We look among 13 crystals of space group Pm that contain nitrogen for one whose band gap is 3.71 eV, to within 0.10 eV. Each candidate is calculated separately with PBE0@PBE in GPAW 26.7.0. Structure relaxation was done separately, with PBEsol.

For each candidate we already have the mean atomic mass:

```
candidate   mean atomic mass (u)
HfSi4GeN8                   34.0
Si5GeN8                     23.2
SiGeSnN4                    39.4
AlB3N4                      14.4
Al3InN4                     31.5
Hf3Si2GeN8                  55.5
ZnGa6SiN8                   39.0
HfSi2N4                     41.5
InAlN2                      42.5
AlGaIn2N4                   47.8
SiGePbN4                    52.0
Ge5SnN8                     42.4
AlIn2BN4                    40.4
```

In earlier results for crystals of space group Pm that contain nitrogen, mean atomic mass and band gap mostly move in opposite directions: a higher mean atomic mass, a smaller band gap. That tells us where to look. Starting with Al3InN4, we get a band gap of 4.01 eV. Too high. So next a crystal with a higher mean atomic mass: HfSi4GeN8, whose mean atomic mass is 34.0 u. It gives 5.05 eV. The rule of thumb fails for HfSi4GeN8: its result moves away from the target. The mean atomic mass is not the whole story, and we keep going. Since that is too high, we pick a crystal with a higher mean atomic mass, namely InAlN2 at 42.5 u. It gives 3.54 eV. A linear estimate puts the required mean atomic mass at about 41.5 u. Among the remaining crystals HfSi2N4, at 41.5 u, is nearest. Its result is 4.47 eV. Above target. Next is Ge5SnN8, with a higher mean atomic mass of 42.4 u. Result: 3.71 eV. This is the crystal that was sought, with a value matching 3.71 eV.